For In2Cu2TeS3 (C2), the pressure is varied until the lattice parameter c comes to 5.6785 Å within 0.0060 Å, with each run calculated by HSE06 in VASP. At present, the calculations can be carried out at 0, 1, 2, 3 and 4 GPa only.

A first run at 0 GPa comes out at 5.7254 Å. The value so far is too high. Because pressure usually shortens the lattice parameters, the next run uses 1 GPa, which gives 5.6824 Å. This lies within the tolerance, so the search ends here.